The target is a density of 4.91 g/cm³ for SrInSn (P6_3/mmc), within 0.06 g/cm³. To find the share of In replaced by Al that gives it, runs with PET-MAD-S 1.6 in UPET were made. Only the following settings are available for the runs: 0, 25, 50, 75 and 100 %.

A first run at 0 % results in 5.63 g/cm³. Because the opening run already used the outermost setting and came out too high, the search could move in one direction only. The next run used 50 %, with the result 5.07 g/cm³.

Drawing a straight line through the last two results puts the target near 64 %, so the next run is at 75 %. It gives 4.77 g/cm³. Here no available setting meets the tolerance. The target of 4.91 g/cm³ falls between the results for the adjacent settings 50 % and 75 %. The closest result is 4.77 g/cm³, from 75 %. On a straight line between the two, the target would lie at about 63 %.